# Searching among crystals that contain selenium for a target Young's modulus

The question here is which of 13 crystals that contain selenium has a Young's modulus of 53.0 GPa, within 1.0 GPa. The Young's modulus is calculated for one candidate at a time with Stillinger-Weber in LAMMPS 22 Jul 2025. For each candidate, the volume per atom is already known from earlier calculations and is given in the following table.

```json
[
  {"candidate": "Zn4Cd4SeS7", "structure": "P3m1", "volume per atom (Å³)": 22.599},
  {"candidate": "Hg6Te3SeS2", "structure": "P31m", "volume per atom (Å³)": 29.625},
  {"candidate": "Hg7Se3S4", "structure": "R3m", "volume per atom (Å³)": 26.353},
  {"candidate": "Zn6Te4SeS", "structure": "P3", "volume per atom (Å³)": 25.936},
  {"candidate": "Zn3Cd3Te2Se2S2", "structure": "Pm", "volume per atom (Å³)": 25.997},
  {"candidate": "Zn4Te3Se", "structure": "Pm", "volume per atom (Å³)": 26.896},
  {"candidate": "ZnCdHgSe3", "structure": "Imm2", "volume per atom (Å³)": 26.080},
  {"candidate": "ZnCd4Se2S3", "structure": "Imm2", "volume per atom (Å³)": 24.814},
  {"candidate": "Cd2Hg3Se2S3", "structure": "R3m", "volume per atom (Å³)": 26.164},
  {"candidate": "Hg5Se4S", "structure": "I-4m2", "volume per atom (Å³)": 27.508},
  {"candidate": "Cd4Te3Se", "structure": "Amm2", "volume per atom (Å³)": 32.330},
  {"candidate": "Cd4HgTe2Se3", "structure": "Cm", "volume per atom (Å³)": 30.143},
  {"candidate": "Cd5Se4S", "structure": "Imm2", "volume per atom (Å³)": 27.092}
]
```

As earlier results for crystals that contain selenium show, those with a larger volume per atom tend to have a lower Young's modulus, which serves as a guide in choosing candidates.

Starting with Cd2Hg3Se2S3, the calculation gives 70.6 GPa.

The result is too high, so the next candidate should have a larger volume per atom: Hg6Te3SeS2, at 29.625 Å³, which gives 43.8 GPa.

According to a linear estimate from the last two results, the target lies at a volume per atom of about 28.437 Å³. Among those left, Hg5Se4S is nearest (27.508 Å³) and gives 52.8 GPa.

With this result inside the tolerance, the search among crystals ends after three runs.